Selecting from crystals that contain phosphorus by maximum zone-centre phonon frequency without LO shift

The task is to find, among 9 crystals that contain phosphorus, one whose maximum zone-centre phonon frequency without LO shift is 764.3 cm⁻¹ within 6.0 cm⁻¹. Calculations use PET-OMAD-S in UPET, one crystal at a time.

Earlier calculations give the following mean nearest-neighbour distance for the candidates.

```
candidate      structure  mean nearest-neighbour distance (Å)
Cd3Pd3P2              Pm                               2.4895
GaAlP2             I-42d                               2.3600
LiZnP       half-Heusler                               2.4556
Li3PSe2S2           Fmm2                               2.2407
Sr6BiPN2           Fm-3m                               2.7540
Li3P            P6_3/mmc                               2.4579
Al6AsPN4            P3m1                               2.0007
AlGa3Sb2P2          Pmm2                               2.4579
Ga4Sb2AsP            R3m                               2.4776
```

Guide for crystals that contain phosphorus, from earlier results: a larger mean nearest-neighbour distance mostly comes with a lower maximum zone-centre phonon frequency without LO shift.

The first candidate is LiZnP. Its maximum zone-centre phonon frequency without LO shift comes out at 374.6 cm⁻¹. Below the target. A smaller mean nearest-neighbour distance is tried with Al6AsPN4 (2.0007 Å), which gives 763.2 cm⁻¹. This is the crystal that was sought, and the search ends.